In-plane stress of Ta (bcc) as a function of biaxial strain in the (001) plane

Calculations with PBE in VASP are used to find the biaxial strain in the (001) plane at which Ta (bcc) attains an in-plane stress of 4.8 GPa, to within 0.5 GPa. Calculations are available only at the settings -2, -1, +1 and +2 %.

The search begins at +1 %, where the result is 2.3 GPa.

Physical reasoning fixes the next step. The present value is too low, and more stretching needs more tensile stress, so the search continues with +2 %, giving 4.5 GPa.

This is within the tolerance, and the search ends after two runs.